# Finding a crystal with a chosen effective hole mass among crystals of space group P-3m1 that contain iodine

Target: effective hole mass of 0.4 mₑ ± 0.1 mₑ among 9 crystals of space group P-3m1 that contain iodine. Candidates are calculated one by one with PBE in CP2K 2026.2. From earlier calculations, the band gap of each candidate is known:

```
candidate   band gap (eV)
Cs2RbSn3I9          0.431
KTlI2               2.959
Cs2TlPb3I9          1.417
Y3C2I               0.325
Cs2LiPb3I9          1.430
Na3ICl2             2.837
CsRb2Sn3I9          0.415
Cs2NaPb3I9          1.409
Sr2H3I              2.126
```

The choice of candidates follows a trend seen earlier for crystals of space group P-3m1 that contain iodine. Those with a larger band gap mostly have a larger effective hole mass.

The first candidate is Cs2TlPb3I9. Its effective hole mass comes out as 0.1 mₑ. Too low. Na3ICl2, whose band gap is 2.837 eV, is larger in band gap and gives 0.8 mₑ. A straight line through the last two results puts the target at a band gap of about 2.026 eV. Nearest remaining: Sr2H3I (2.126 eV), which gives 0.3 mₑ. That is within the tolerance around the target of 0.4 mₑ, so this crystal is the answer. The search took three runs.